The aim of this series is to determine at which biaxial strain in the (0001) plane the mean nearest-neighbour distance of SnS2 (CdI2 type) reaches 2.5806 Å, within 0.0010 Å. Calculations with PBE+D3(BJ) in Quantum ESPRESSO are used to answer this. The available settings are limited to -1, -0.5, 0, +0.5 and +1 %, and calculations at intermediate values are not possible.

The initial run was made at 0 % and produced 2.5860 Å. The value obtained so far is too high. Since stretching a crystal usually moves its atoms apart, the next run was made at −0.5 %, which gives 2.5810 Å. The tolerance is met, and the search is accordingly closed.